Calculations with PBE+D3(BJ) in VASP are used to determine the biaxial strain in the (010) plane at which W3MoS8 (Imm2) has an effective hole mass of 0.75 mₑ, to within 0.01 mₑ. Calculations are available only at the following settings: -2, -1, 0, +1 and +2 %.

We begin at +2 %, where the calculation yields 0.60 mₑ. A value that is too low at the very end of the range leaves only one direction open. The search accordingly moves to +1 %, where the result is 0.63 mₑ.

From a linear estimate based on the last two runs, the target should lie near -3.0 %. A run at the nearest available setting, -2 %, gives 0.75 mₑ. This meets the target of 0.75 mₑ within the tolerance, which concludes the search after three runs.